## Matching a desired bulk modulus within a set of crystals of space group R-3m

The task is to pick, from 8 crystals of space group R-3m, a crystal with a bulk modulus of 45.1 GPa within 5.0 GPa. We calculate the bulk modulus with PET-OMat-S in UPET 0.3.1, one candidate at a time. The table below lists the volume per atom of each candidate, taken from earlier calculations.

| candidate | volume per atom (Å³) |
|---|---|
| NiRu3Si8 | 14.8 |
| FeCoRuGe | 12.7 |
| CaCN2 | 14.9 |
| Al4CdPt | 19.3 |
| YbMnO2 | 12.4 |
| Ti3Co4Pt | 12.9 |
| As | 22.6 |
| TiNiSi4 | 14.8 |

Since earlier results for crystals of space group R-3m show that a larger volume per atom mostly goes with a lower bulk modulus, this trend serves as a guide in the search.

1. Starting with TiNiSi4, we obtain 121.3 GPa.
2. Since the result is too high, we move to Al4CdPt, whose volume per atom of 19.3 Å³ is larger. Its result is 85.3 GPa.
3. This is too high, so we turn to a crystal with a larger volume per atom: As, with 22.6 Å³. It gives 47.1 GPa.

For As we obtain 47.1 GPa, which meets the target. The search needed three runs.